Screening crystals that contain magnesium for a specified minimum direct gap

Which of 13 crystals that contain magnesium has a minimum direct gap of 2.2 eV, within 0.1 eV? We calculate the minimum direct gap with LDA in CP2K 2026.2, one candidate at a time. Before these calculations, we relax the crystal structures with r2SCAN. The table below gives the known mean atomic mass of each candidate.

| candidate | structure | mean atomic mass (u) |
|---|---|---|
| MgZrTiO5 | Amm2 | 30.4 |
| MgSnAs2 | I-42d | 73.2 |
| Mg3Se2S | P-3m1 | 43.8 |
| MgO | rock salt | 20.2 |
| MgGaInO4 | R3m | 39.0 |
| Mg2As2O7 | C2/m | 28.2 |
| Mg2Cd3Sn3O8 | C2 | 54.4 |
| MgZn2Se3 | P3m1 | 65.3 |
| MgHgTe2 | R3m | 120.0 |
| MgCu2SiSe4 | Pmn2_1 | 61.9 |
| Mg6TeSe3S2 | Pm | 47.9 |
| MgAl2SnO6 | R32 | 29.3 |
| Mg4Zn3O7 | R-3m | 29.0 |

The choice of the next candidate follows a trend seen in earlier results for crystals that contain magnesium: a higher mean atomic mass mostly comes with a smaller minimum direct gap.

The search starts with MgAl2SnO6. Its minimum direct gap is 1.7 eV. This result is too low, so we turn to a crystal with a lower mean atomic mass: MgO, whose mean atomic mass is 20.2 u. It gives 4.5 eV. The last two results, joined by a straight line, point to a mean atomic mass of about 27.7 u. Of the candidates left, Mg2As2O7 (28.2 u) comes closest, and its calculation returns 3.3 eV. The value lies above the target. We therefore choose Mg4Zn3O7, with a higher mean atomic mass of 29.0 u, and obtain 2.3 eV. Here the result agrees with the target of 2.2 eV, which identifies this crystal as the one sought.